Which strain along [111] under uniaxial stress gives BaTiO3 (cubic perovskite) a density of 6.19 g/cm³, within 0.01 g/cm³? This is determined with PBEsol in Quantum ESPRESSO. The settings open to calculation are -3.6, -2.4, -1.2 and 0 %, and no others.

A first run at 0 % yields 6.15 g/cm³.

So far the result is too low, and because stretching a crystal usually lowers its density, the search moves to -1.2 %: 6.19 g/cm³.

That is close enough to the target, so the search stops here.